Our aim is to find the pressure at which Li2HfF6 (P-31m) has a band gap of 12.733 eV, within 0.001 eV. To this end we carry out a series of G0W0@HSE06 calculations in VASP. Before these calculations were made, the crystal structures had been relaxed with a different method, r2SCAN. In answering this, we are restricted to the settings at which a run can be made, namely 0, 3, 6 and 9 GPa.

We begin at 0 GPa, where the calculation yields 12.514 eV. The first run was made at one end of the range of settings, and its value came out too low. Only settings on one side of it are left to try, so we turn next to 3 GPa, which gives 12.710 eV. The direction was right and the step too short, so we continue to 6 GPa and find 12.731 eV. The last step went in the right direction but not far enough, so we move further on, to 9 GPa. It gives 12.734 eV. Since this is within the tolerance of the target, the search ends at this point. By interpolation between the runs, we can place the exact value of 12.733 eV at roughly 8.00 GPa.